# Elastic constant C33 among crystals that contain hydrogen

We search 9 crystals that contain hydrogen for an elastic constant C33 of 74.80 GPa, within 3.00 GPa. The calculations use PBE in SIESTA 5.4.2. One candidate is done at a time.

Below is the formation energy for each candidate, taken from earlier calculations.

| candidate | formation energy (eV/atom) |
|---|---|
| LaH2F (P4/mmm) | -1.53 |
| Li2NiH4 (I4/mmm) | -0.27 |
| Ca2AsH (P4/mmm) | -0.98 |
| Li2PdH4 (I4/mmm) | -0.36 |
| Mg2AsH (P4/mmm) | -0.41 |
| NaHF2 (R-3m) | -2.37 |
| Li2PtH4 (I4/mmm) | -0.47 |
| RbKH2 (R-3m) | -0.31 |
| CaMgH4 (P4/mmm) | -0.37 |

Among crystals that contain hydrogen, earlier results link the two properties. When the formation energy is higher, the elastic constant C33 is mostly lower. The choice follows this. The search begins with NaHF2, whose elastic constant C33 is 82.20 GPa. The result is above the target. So the next pick is LaH2F, with a higher formation energy of -1.53 eV/atom. It gives 177.00 GPa. With LaH2F the result got worse, not better. So the formation energy is not the whole story. The search continues. Since the result is too high, the next candidate has a higher formation energy. This is Li2NiH4, with -0.27 eV/atom. Its result: 76.07 GPa. That is close enough to 74.80 GPa. This crystal is the answer.